The task is to pick out, among 11 crystals of three elements, one with a density of 4.9 g/cm³, within 0.1 g/cm³. Each candidate is calculated in turn with LDA in GPAW.

The following table gives the known mean atomic mass for every candidate.

| candidate | mean atomic mass (u) |
|---|---|
| NaTiSe2 (R-3m) | 57 |
| Be6Te5Se (Cm) | 64 |
| TaCo12Mo3 (R-3m) | 73 |
| Ni2TeSe (P4mm) | 81 |
| YTiGa (P4/nmm) | 69 |
| TiSi3Ge4 (P-43m) | 53 |
| YAgS2 (R-3m) | 65 |
| LaYSe3 (P3m1) | 93 |
| Sb2Te2Se (R-3m) | 116 |
| MoSeS (P6_3mc) | 69 |
| Ca3ZnO4 (Pm-3m) | 31 |

Among crystals of three elements, the mean atomic mass and the density tend to rise together in earlier results, so a higher mean atomic mass points to a higher density. This helps decide where to look.

For YAgS2, the first crystal tried, the result is 5.5 g/cm³. Since the value is above the target, the search moves to a crystal with a lower mean atomic mass, namely NaTiSe2 (57 u), which gives 4.9 g/cm³. The result sits close enough to the target to settle the matter, and the search ends with this crystal after two runs.